We want the mean nearest-neighbour distance of Fe3Co4Pd (Pm) to be 2.442 Å, give or take 0.001 Å. The setting we change is the biaxial strain in the (001) plane. Each run is a PET-OMat-S calculation in UPET. The calculations can be done at -1.5, -0.75, 0, +0.75 and +1.5 %. No other settings are available.

Our first setting is 0 %. It gives 2.438 Å. With the value too low, we look to what we know: stretching a crystal usually moves its atoms apart. This points to +0.75 %, which gives 2.442 Å. This is close enough to the target of 2.442 Å, and we stop after two runs.